This search determined the pressure at which the minimum optical phonon frequency of NbMo (Cmmm) equalled 201 cm⁻¹ within 1 cm⁻¹, using PBEsol in SIESTA. At no setting other than 0, 4, 8 and 16 GPa was a run possible.

The first run, at 0 GPa, gave 196 cm⁻¹.
The first run, at an extreme setting, had fallen short of the target. With only one direction open, 4 GPa came next. Its result was 198 cm⁻¹.
A straight line through the last two runs reached the target at about 10.0 GPa. The nearest available setting, 8 GPa, gave 201 cm⁻¹.
This met the tolerance, and the search stopped after three runs.